Reaching a set volume per atom in GeSn (P3m1) by varying the biaxial strain in the (0001) plane

Which biaxial strain in the (0001) plane puts the volume per atom of GeSn (P3m1) at 27.61 Å³, within 0.08 Å³? Calculations with LDA in VASP settle it. Runs are only available at -2, -1, 0, +1 and +2 %.

I started at 0 % and got 28.19 Å³. Since stretching a crystal usually gives it more volume and the value so far is too high, -2 % is the next setting to try. It gives 27.38 Å³. A straight line through the last two runs reaches the target at about -1.4 %. The nearest available setting is -1 %, which gives 27.79 Å³. Neither -2 % nor -1 % gets within the tolerance of the target, although 27.61 Å³ lies between their results and no setting exists between them. -1 % is closest with 27.79 Å³, and interpolating between the two gives about -1.4 %.